The question addressed here is what share of O replaced by S gives La2TeO2 (I4/mmm) a band gap of 1.6 eV, to within 0.1 eV. Each step is a calculation with PBEsol, carried out in Quantum ESPRESSO. The available settings are limited to 0, 25, 50, 75 and 100 %.

A first calculation at 75 % returns 1.2 eV. As the result falls short of the target and one run cannot indicate the way to go, a further calculation is done at 100 %, with a result of 1.1 eV.

As the step went in the wrong direction, 25 % is tried instead, with a result of 1.9 eV. On a straight-line estimate the target falls at about 53 %, so the next run is at the nearest setting, 50 %. It gives 1.6 eV. The result falls within the tolerance, which completes the search.